The aim is to find the strain along [001] under uniaxial stress at which Ti2TaCrC4 (Cmmm) has a density of 7.990 g/cm³ (within 0.008 g/cm³), using MACE-MPA-0 calculations carried out with MACE. Only the settings -2, -1, 0, +1 and +2 % were accessible in the calculations.

Starting at −1 %, the calculation yields 7.942 g/cm³.

It is known that stretching a crystal usually lowers its density. With the current value too low, −2 % is chosen next and yields 7.984 g/cm³.

That is close enough to 7.990 g/cm³, and the search concludes after two runs.